For SiO2 (rutile), the biaxial strain in the (100) plane required to bring the band gap to 5.567 eV, within 0.020 eV, was established by a series of LDA calculations with FLEUR. The crystal structures had been relaxed beforehand with PBEsol. The search is limited to the values -1, -0.5, 0, +0.5 and +1 %, at which calculations can be performed.

A first run at 0 % gave 5.348 eV. The first result is below the target, so a second point at -0.5 % was calculated to find the direction of change. A value of 5.461 eV was obtained. The target is reached at about -0.97 % according to a straight line through the last two results. At -1 %, the closest available setting, 5.580 eV was found. This result agrees with the target within the tolerance, so that no further runs were required.